Using BLYP in SIESTA, we calculate the electron affinity of 9 films that contain aluminium one by one until a value of 4.2 eV, within 0.1 eV, is found. All structures used here were relaxed beforehand with PBE.

The following table lists the band gap of the candidates, taken from earlier calculations.

| candidate | crystal structure | film | band gap (eV) |
|---|---|---|---|
| MgAlGaO4(11-20) | R3m | 6.3 Å | 2.505 |
| ScAl2N3(0001) | P-3m1 | 12.7 Å | 3.305 |
| YAlO3(11-20) | R-3c | 5.3 Å | 4.101 |
| AlGaIn2N4(010) | Cm | 8.4 Å | 0.933 |
| Al2Ga3AsP4(11-20) | R3m | 7.9 Å | 1.411 |
| Al2O3(001) | C2/m | 22.0 Å | 2.886 |
| AlGaO3(100) | – | 12 Å, Al at the surface | 2.997 |
| ScAlGa2O6(100) | – | 12 Å, Sc at the surface | 3.364 |
| AlGa2InO6(100) | – | 12 Å, In at the surface | 2.316 |

The choice of candidates follows a trend from earlier results for films that contain aluminium: a larger band gap mostly comes with a smaller electron affinity.

ScAlGa2O6(100) is calculated first and gives an electron affinity of 2.9 eV. This is below the target, so a crystal with a smaller band gap is next: MgAlGaO4(11-20), with 2.505 eV. It gives 3.4 eV. The linear estimate from the last two results places the target near a band gap of 1.131 eV. The closest remaining candidate is AlGaIn2N4(010), at 0.933 eV, which yields 4.2 eV. This crystal meets the target, and no further candidates are examined.